The aim is the share of Hf replaced by Ti at which the electronic permittivity of ZrHf3O8 (I-42m) comes to 5.647, within 0.080. The runs use PBE in VASP 6.6.1. No setting other than 0, 33.3, 66.7 and 100 % can be run.

The first run, at 100 %, gives 7.067. The opening run, at an extreme setting, gave too high a value. That leaves settings on a single side. Next is 66.7 %, with a result of 5.891. The direction was right, the step too small. At 33.3 %, further along, the value is 5.488. No available setting reaches 5.647 within tolerance. The target lies between the results for 33.3 % and 66.7 %, and 33.3 % is the closer, at 5.488. A linear estimate places the target at about 46 %.